Picking a crystal by its formation energy: a look at crystals that contain titanium

Among 12 crystals that contain titanium, we calculate the formation energy of one candidate at a time with vdW-DF-cx in SIESTA, looking for one within 0.10 eV/atom of −1.32 eV/atom. The table below collects the mean nearest-neighbour distance of each candidate, taken from earlier calculations.

| candidate | structure | mean nearest-neighbour distance (Å) |
|---|---|---|
| Hf2TiTa2Se10 | P3m1 | 2.63 |
| TiSiSnC | Pmm2 | 2.15 |
| Ti3MoS8 | P-6m2 | 2.43 |
| Ti4Te3Se3S2 | P3m1 | 2.58 |
| Ti2Br3Cl5 | P1 | 2.31 |
| Zr2Hf2TiWN6 | C2 | 2.20 |
| TiGe2O6 | C222 | 1.77 |
| TiZnCu2Se4 | I-42m | 2.43 |
| Sr2TiRuO6 | P4/mmm | 2.10 |
| TiO2 | P6_222 | 1.81 |
| Ti2NbMoSi4 | Pmm2 | 2.61 |
| ZrTiO4 | P-4m2 | 1.99 |

Past results for crystals that contain titanium point the way, since a larger mean nearest-neighbour distance in these crystals has mostly come with a higher formation energy.

1. The first candidate is Ti4Te3Se3S2, with a formation energy of −1.15 eV/atom.
2. The value lies above the target. A crystal with a smaller mean nearest-neighbour distance should help, so Ti3MoS8 (2.43 Å) is next, giving −1.31 eV/atom.

So this is the crystal we set out to find, and it took two runs to get there.